This section searches 10 crystals that contain mercury for a maximum atomic spin moment of 2.91 μB, within 0.20 μB. Calculations are done individually with VASP 6.6.1, using PBE+U.

Values of volume per atom for each candidate, from earlier calculations, are listed below.

```
candidate            volume per atom (Å³)
Ba3Eu2Hg5Sn (P-6m2)                 34.72
Ni3Hg3B4O12 (R3)                    12.52
Cs6Gd4TlHg12 (Immm)                 36.24
Gd3Hg4Ge (I4/mcm)                   25.37
VMnHgO4 (Cmcm)                      13.73
GdHgPt (Pnma)                       22.62
Fe2HgP2O8 (Fddd)                    12.90
CoHg2F6 (Pnnm)                      15.61
Cr7HgO12 (R-3)                      10.37
Mn11HgO16 (C2)                      12.08
```

In earlier results for crystals that contain mercury, volume per atom and maximum atomic spin moment mostly increase together. Candidates are chosen accordingly.

1. The search starts with VMnHgO4, which gives 4.61 μB.
2. Since the value is above the target, Cr7HgO12 is chosen next for its smaller volume per atom of 10.37 Å³. It yields 2.98 μB.

This crystal is the one sought, and the search ends.